# Picking out one of the crystals that contain rubidium by its minimum direct gap

We search 9 crystals that contain rubidium for a minimum direct gap of 3.6 eV, within 0.2 eV, calculating one candidate at a time with optB88-vdW in VASP. All structures here are relaxed beforehand with PBEsol. For each candidate, the table gives the known mean atomic mass.

| candidate | structure | mean atomic mass (u) |
|---|---|---|
| RbKPb2I6 | P4/mmm | 130.04 |
| RbNaSeO4 | P-3m1 | 35.92 |
| CsRbHfF6 | P3m1 | 56.76 |
| RbPbI2Br | P4/mmm | 125.27 |
| CsRbSnF6 | P3m1 | 50.12 |
| CsRbTiF6 | P3m1 | 42.25 |
| Rb2PdCl4 | P4/mmm | 59.88 |
| Rb2Ge2I3Br3 | Cm | 93.66 |
| Rb2K3Cl5 | C2/m | 46.55 |

The choice follows a trend seen in earlier results for crystals that contain rubidium. Those with a higher mean atomic mass mostly have a smaller minimum direct gap. Our first choice, Rb2PdCl4, yields 1.6 eV. That is too low, so we turn to a crystal with a lower mean atomic mass: RbNaSeO4, with 35.92 u. It gives 3.6 eV. That value matches the target, 3.6 eV, and the search ends after two runs.